The strain along [100] under uniaxial stress at which the uniaxial stress of Mg2SiO4 (Pnma) reaches -2.82 GPa within 0.30 GPa is sought. It is determined by PBEsol calculations with VASP. Results can be obtained at -1.6, -0.8, +0.8 and +1.6 % and at no intermediate or additional settings.

The calculation at -0.8 % yields -1.36 GPa.

It is known that more stretching needs more tensile stress. With the current value too high, -1.6 % was therefore chosen next, and -2.73 GPa was obtained.

With this, -2.82 GPa is matched within the tolerance after two runs, and the search is closed.